The minimum direct gap of crystals that contain nitrogen: picking a crystal that meets a target

Our goal is a crystal with a minimum direct gap of 1.73 eV, allowing 0.06 eV either way. There are 9 crystals that contain nitrogen to choose from, and each calculation, done with revPBE in GPAW 26.7.0, covers one of them. Keep in mind that the geometries come from an earlier relaxation with PBE. Each candidate's mean atomic mass is known in advance and listed here.

```
candidate            mean atomic mass (u)
Sc2In3BN6 (Cm)                      44.10
BN (wurtzite)                       12.41
Sc2AlGaN4 (P2/m)                    30.33
Sc2InN3 (Immm)                      41.13
YScAl2Ga4N8 (I-4m2)                 36.17
Y3GaIn2N6 (P4mm)                    54.18
Sc2InN3 (C2/m)                      41.13
YSc2N3 (C2/m)                       36.81
Ge3N4 (P6_3/m)                      39.13
```

This trend holds for crystals that contain nitrogen in earlier results: a higher mean atomic mass mostly comes with a smaller minimum direct gap. It helps us decide which candidate to try. Starting with Ge3N4, we get 1.85 eV. Since the result exceeds the target, the next candidate has a higher mean atomic mass. This is Sc2InN3 (Immm) (41.13 u), which gives 1.69 eV. This crystal fits the target, and the search is done.